# Finding a crystal with a set effective electron mass among single layers

We search 13 single layers for an effective electron mass of 0.17 mₑ within 0.04 mₑ, calculating each candidate separately with PBE in SIESTA. Each candidate already has a minimum direct gap from earlier calculations. The table collects these values.

\begin{tabular}{lr}
\hline
candidate & minimum direct gap (eV) \\
\hline
BaBi2Te4 & 1.286 \\
PbBi2Te4 & 1.354 \\
PbBr2 & 3.207 \\
BiSbTeSe2 & 1.217 \\
MoTeSe & 1.226 \\
PbI2 & 2.964 \\
BiSBr & 1.928 \\
GeF4 & 4.129 \\
SnSeS & 1.363 \\
PbCl2 & 3.611 \\
PbF4 & 2.162 \\
InSbTeSe2 & 1.136 \\
YCl3 & 5.004 \\
\hline
\end{tabular}

For single layers, earlier results link a larger minimum direct gap to a larger effective electron mass in most cases, and the choice of the next candidate follows this trend.

1. The search begins with GeF4, which gives 0.76 mₑ.
2. That is too high, so the next candidate has a smaller minimum direct gap: PbI2, at 2.964 eV. It gives 0.30 mₑ.
3. Too high, so we choose BiSBr, whose minimum direct gap is smaller at 1.928 eV. Its result is 0.16 mₑ.

With this result inside the tolerance, the search is complete.